Here 13 crystals that contain tantalum are searched for a density of 11.75 g/cm³, within 0.30 g/cm³. PBEsol runs in GPAW take them one after another. Known in advance, the mean atomic mass of each candidate is listed below:

| candidate | structure | mean atomic mass (u) |
|---|---|---|
| TiTa3 | R-3m | 148 |
| ScTaGe2O6 | P4/mmm | 47 |
| TiTaC2 | Pmm2 | 63 |
| TaB | Cmcm | 96 |
| TaVGe4 | Pmc2_1 | 87 |
| Ti7TaC4 | R3m | 47 |
| Ta4AsP3 | C2 | 111 |
| LiTa2Mo | Heusler | 116 |
| Hf4Ta5MoSi6 | P3 | 118 |
| ZrTaN2 | P-3m1 | 75 |
| Ta2W2Te6SeS | Pm | 134 |
| Ta2W3 | C2/m | 183 |
| ScTaGe2S6 | Fm-3m | 56 |

The choice rests on earlier results for crystals that contain tantalum. There, the density is mostly higher where the mean atomic mass is higher.

Starting with TaVGe4 gives 9.13 g/cm³.

Below target, so Hf4Ta5MoSi6 is chosen for its higher mean atomic mass of 118 u. It yields 11.87 g/cm³.

That matches 11.75 g/cm³ within the tolerance, so this is the crystal.